The target here is a lattice parameter c of 7.2287 Å for Co4PdPt3 (Pmmm), accepted within 0.0100 Å. Runs at different values of the pressure are calculated with PET-OMat-S in UPET until one meets it. The set of settings for which runs can be carried out is fixed to 0, 4, 8, 12 and 16 GPa.

At 16 GPa, the first calculation gives 7.1678 Å. The current result is too low. Since pressure usually shortens the lattice parameters, the next setting is chosen on the side that corrects this, which is 12 GPa. It gives 7.1959 Å. From the last two runs, a linear estimate puts the target at about 7.3 GPa. The run is made at 8 GPa, the nearest available setting, and gives 7.2236 Å. With this result inside the tolerance, the workflow stops, having used three runs in total.